Of 13 crystals of three elements, one was sought with a density of 14.95 g/cm³, within 0.40 g/cm³. The density was calculated candidate by candidate, using PBEsol in SIESTA 5.4.2.

Known beforehand, the mean atomic mass of each candidate is listed below.

```
candidate	structure	mean atomic mass (u)
MgOsO3	R-3	53
Cd3GeS4	R3m	67
Ta4C3N	Pm-3m	97
ZrTiO4	Pmn2_1	34
HfAlPd2	I4/mmm	105
Zn4CdSe5	R3m	77
Lu2Si2O7	C2/m	47
ZrTiSi2	Cmmm	49
Al3In2N5	R3m	38
LuGaO3	R3c	59
Ta2MoC3	C2/m	82
Mg2GeO4	spinel	26
Sr2ClF3	R3m	45
```

Among crystals of three elements, a higher mean atomic mass had mostly gone with a higher density in earlier results. The search was steered by this.

A first calculation on Ta2MoC3 gave a density of 12.74 g/cm³. The last result was below the target. Next was Ta4C3N, chosen for its higher mean atomic mass of 97 u, and it gave 14.75 g/cm³. The search ended with Ta4C3N, whose result of 14.75 g/cm³ met the target. Total: two runs.